## A worked search through bismuth-doped crystals for a given change in volume per atom

Here it is shown how one of 10 bismuth-doped crystals can be found with a change in volume per atom within 0.20 % of 4.69 %. Each calculation is made with PBE+D3(BJ) in VASP and covers a single candidate.

Before the search is started, the known values of distance to the site's neighbours for the candidates are listed, taken from earlier calculations.

| candidate | crystal structure | defect | mean distance to neighbours (Å) |
|---|---|---|---|
| W4Te3Se5 | P3m1 | Bi-doped, cell of 36 atoms | 2.86 |
| NbMoS4 | Pmma | Bi-doped, cell of 24 atoms | 2.65 |
| SnPb2I6 | P3m1 | Bi-doped, cell of 36 atoms | 3.19 |
| VMoSe2S2 | P3m1 | Bi-doped, cell of 24 atoms | 2.69 |
| Ga4TeSe2S | P3m1 | Bi-doped, cell of 32 atoms | 2.73 |
| NiPS3 | C2/m | Bi-doped, cell of 30 atoms | 2.70 |
| Mo2Se3S | P3m1 | Bi-doped, cell of 24 atoms | 2.80 |
| TiSn3SeS7 | P3m1 | Bi-doped, cell of 36 atoms | 2.71 |
| Sn4Se3S5 | Pm | Bi-doped, cell of 24 atoms | 3.10 |
| W3MoSe8 | Pmm2 | Bi-doped, cell of 24 atoms | 2.87 |

For bismuth-doped crystals, the distance to the site's neighbours and the change in volume per atom have mostly moved in opposite directions in earlier results: a larger distance to the site's neighbours went with a smaller change in volume per atom. The next candidate is chosen on this basis.

The first candidate is Bi-doped TiSn3SeS7, for which a change in volume per atom of 0.76 % is obtained. The value is too low. The next candidate is therefore Bi-doped VMoSe2S2, whose distance to the site's neighbours of 2.69 Å is smaller, and 4.61 % is found for it. The target, 4.69 %, is met within the tolerance, so the search ends with this crystal after two runs.